## Finding the biaxial strain in the (001) plane at which K2Se (antifluorite) reaches the wanted volume per atom

Goal: the biaxial strain in the (001) plane at which the volume per atom of K2Se (antifluorite) reaches 34.7 Å³, within 0.1 Å³. Calculations with LDA in VASP answer this. Calculations can be run at -1.6, -0.8, 0, +0.8 and +1.6 % and at no other settings.

At −0.8 %, the first run gives 34.4 Å³.

The value so far is too low. Since stretching a crystal usually gives it more volume, the next run used 0 %, which gave 34.7 Å³. That lies within tolerance of the target of 34.7 Å³. The search ends after two runs.